# Setting the volume per atom of Fe7Ni (Pmmm) by biaxial strain in the (100) plane

The goal is the biaxial strain in the (100) plane at which Fe7Ni (Pmmm) has a volume per atom of 11.25 Å³, to within 0.02 Å³. Each run uses EAM in LAMMPS 22 Jul 2025. The choice of setting is limited to -2, -1, 0, +1 and +2 %.

A first calculation at 0 % gives 11.45 Å³. The result is too high, and stretching a crystal usually gives it more volume. So -2 % is the next setting. It yields 11.26 Å³. Close enough to the target of 11.25 Å³. The search ends after two runs.